Screening films that contain nickel for density of states near the Fermi level

This entry seeks, among 12 films that contain nickel, one with a density of states near the Fermi level of 0.93 states/eV per atom, within 0.04 states/eV per atom. The density of states near the Fermi level is calculated for one candidate at a time with PBE in GPAW 26.7.0.

Known values of the mean nearest-neighbour distance from earlier calculations are collected for all candidates here.

\begin{tabular}{lrrr}
\hline
candidate & crystal structure & film & mean nearest-neighbour distance (Å) \\
\hline
CoNiCuMo(100) & I-4m2 & 5.4 Å & 2.4761 \\
FeNi(010) & P4/mmm & 3.6 Å & 2.4029 \\
Ga2NiSe4(101) & I-42m & 14.8 Å & 2.3820 \\
Ti2Ni(111) & antifluorite & 6.8 Å & 2.5125 \\
TaAlNiRu(110) & P4mm & 6.4 Å & 2.5549 \\
NbAl2Ni(100) & I-4m2 & 7.6 Å & 2.5318 \\
Ni2WMo2(100) & C2/m & 7.9 Å & 2.5578 \\
Ni2B(101) & I4/mcm & 6.5 Å & 2.0256 \\
NiSiGe(110) & half-Heusler & 7.9 Å & 2.3813 \\
CoNiSi4(11-20) & R-3m & 3.8 Å & 2.3037 \\
MnNiSb(110) & half-Heusler & 4.2 Å & 2.4312 \\
Ga3Ni2(0001) & P-3m1 & 14.8 Å & 2.4554 \\
\hline
\end{tabular}

For films that contain nickel, earlier results show that the density of states near the Fermi level is mostly higher where the mean nearest-neighbour distance is larger. This rule guides which candidate comes next.

The first candidate is NiSiGe(110), with a density of states near the Fermi level of 0.30 states/eV per atom. The value is below the target. A candidate with a larger mean nearest-neighbour distance, Ni2WMo2(100) at 2.5578 Å, gives 0.96 states/eV per atom. The search ends here, since this crystal meets the target of 0.93 states/eV per atom.